I wanted to find the thickness of a hydrogen-capped film with (110) faces at which C (diamond) has an electron affinity of 1.103 eV (tolerance 0.005 eV), so I ran GPAW with PBE at several settings. The settings available to me are 3.8, 6.3, 8.8 and 11.4 Å, and nothing in between.

I began with 6.3 Å, which gave 1.042 eV. The result fell short of the target. I needed a second point to find the direction, so I tried 11.4 Å. That gave 1.001 eV. That moved away from the target. I switched to 3.8 Å, on the other side, and got 1.102 eV. This is close enough to 1.103 eV, and the search ended with that run.